**CoSi2 (fluorite): the strain along [001] under uniaxial stress for a given Fermi velocity**

At which strain along [001] under uniaxial stress does the Fermi velocity of CoSi2 (fluorite) reach 7.489 ×10⁵ m/s, within 0.005 ×10⁵ m/s? Calculations with PBEsol in FLEUR answer this. Runs are possible only at -3, -2, -1 and 0 %.

A first calculation at 0 % yields 7.551 ×10⁵ m/s. The first run used an end setting. Its result is too high. So the remaining candidates all lie on one side. The run at -1 % comes next. It yields 7.523 ×10⁵ m/s. The linear estimate from the last two runs is about -2.2 %. The next run uses the nearest available setting, -2 %, and gives 7.486 ×10⁵ m/s. This lies within the tolerance. The search ends after three runs.